We screen 12 crystals of space group P3m1 for a maximum zone-centre phonon frequency without LO shift of 193 cm⁻¹, with a tolerance of 20 cm⁻¹. Each calculation uses PBEsol in VASP and treats a single candidate.

The table gives the bulk modulus of the candidates, taken from earlier calculations.

| candidate | bulk modulus (GPa) |
|---|---|
| BaSrHgAs2 | 42.1 |
| CdHg2Te3 | 41.9 |
| Ga2BiAs | 51.3 |
| AlGa3P2N2 | 115.0 |
| ZnCd5Te4Se2 | 45.5 |
| Mg6TeSe3S2 | 48.1 |
| TiWC | 256.8 |
| Al2BSb3 | 61.5 |
| GaAuAsP | 80.8 |
| InBSbN | 95.8 |
| BeCd2SeS2 | 61.5 |
| Sc3GaAs4 | 62.3 |

Previous results on crystals of space group P3m1 indicate that the maximum zone-centre phonon frequency without LO shift is mostly higher where the bulk modulus is higher. The search relies on this trend.

The search begins with BeCd2SeS2. Its maximum zone-centre phonon frequency without LO shift is 595 cm⁻¹.

This exceeds the target. The next candidate has a lower bulk modulus. We choose CdHg2Te3, with 41.9 GPa, which yields 147 cm⁻¹.

We draw a straight line through the last two results. It places the target near a bulk modulus of 43.9 GPa. The nearest remaining candidate, ZnCd5Te4Se2 at 45.5 GPa, gives 190 cm⁻¹.

It matches 193 cm⁻¹ within the tolerance. The search ends after three runs.